## Screening films that contain silicon for a given ionisation energy

Here we search 12 films that contain silicon for an ionisation energy of 9.4 eV within 0.2 eV. We run HSE06@PBE calculations in GPAW 26.7.0, one candidate after the other. Before these calculations, the structures had been relaxed with LDA, which is not the method used for the values here. Before starting, it helps to look at what is already known. The band gap of each candidate has been calculated before and is given below.

| candidate | crystal structure | film | band gap (eV) |
|---|---|---|---|
| SiO2(001) | P4_32_12 | 15.5 Å | 5.80 |
| Si5Se2O8(001) | – | 9 Å, Se at the surface | 3.47 |
| Si15P2N18(0001) | – | 7 Å, P at the surface | 2.78 |
| Ge2SiN4(010) | P2_1/m | 7.5 Å | 2.22 |
| In2Si2O7(110) | C2/m | 15.4 Å | 4.42 |
| SnSiO4(010) | Cmmm | 12.8 Å | 3.45 |
| Si3N4(0001) | P6_3/m | 5.8 Å | 3.72 |
| SiGeN2O(100) | P2_1 | 14.3 Å | 4.71 |
| SiGe3(11-20) | R3m | 7.9 Å, H-capped | 1.78 |
| HfSiO4(010) | Cmmm | 9.7 Å | 3.07 |
| HfSiC2(11-20) | P3m1 | 8.3 Å | 2.01 |
| SiSn(0001) | R-3m | 20.6 Å, H-capped | 1.13 |

We can use what is known about films that contain silicon. In earlier results, those with a larger band gap mostly had a higher ionisation energy, and we choose the next candidate accordingly. Our first calculation is for SiGe3(11-20), with a result of 4.8 eV. Since we are below the target, we move to a larger band gap. The candidate is SiO2(001) (5.80 eV), and it gives 9.3 eV. So this crystal fits the target within the tolerance, and we stop here.